For SrSi2 (I4_1/amd), we look for the strain along [001] under uniaxial stress at which the transverse strain comes to -0.52 %, allowing 0.06 % either way. We use r2SCAN in VASP for each calculation. For this question, the runs are limited to -2.4, -1.2, +1.2 and +2.4 %. Other settings cannot be computed here.

The calculation at -1.2 % comes first and gives 0.31 %.

The value so far is too high. Since a crystal that is stretched in one direction usually shrinks across it, the next run uses +1.2 %, and it gives -0.29 %.

A straight line through the last two runs reaches the target at about +2.1 %. The nearest setting available is +2.4 %, and it gives -0.55 %.

We have hit the target of -0.52 % closely enough, so no more runs are needed. In total the search took three runs.